**Adjustment of isotropic strain to reach a chosen pressure for TiPt3 (Cu3Au type)**

This section determines the isotropic strain at which the pressure of TiPt3 (Cu3Au type) reaches -4 GPa, within 1 GPa. The answer is obtained from PBE calculations in the unnamed code. The available runs are restricted to the settings +0.6, +1.2, +1.8, +2.4 and +3 %.

Starting at +3 %, the calculation returns -17 GPa. It is known that compressing the lattice raises the pressure. With the present value too low, the appropriate next setting is +2.4 %, and it gives -14 GPa.

The last two results, joined by a straight line, reach the target at roughly +0.40 %. At +0.6 %, the nearest available setting, the result is -4 GPa. With this result the target of -4 GPa is met within the tolerance, and the search ends.